This memo tracks a search: for Ga4InAs5 (I-4), what share of As replaced by P brings the lattice parameter a to 8.9011 Å within 0.0200 Å? Each run uses PET-OMat-S+D3(BJ) in UPET. We can run the calculations at 0, 20, 60, 80 and 100 % and at no other settings.

At 80 %, the first result is 8.8147 Å. Since the result is too low and a single run gives no direction, we add a run at 100 %, which gives 8.7414 Å.

A linear estimate from the last two points puts the target near 56 %, so we run the closest setting, 60 %, and get 8.8874 Å. Done. At 60 % the result is 8.8874 Å, close enough to 8.9011 Å, and it took three runs.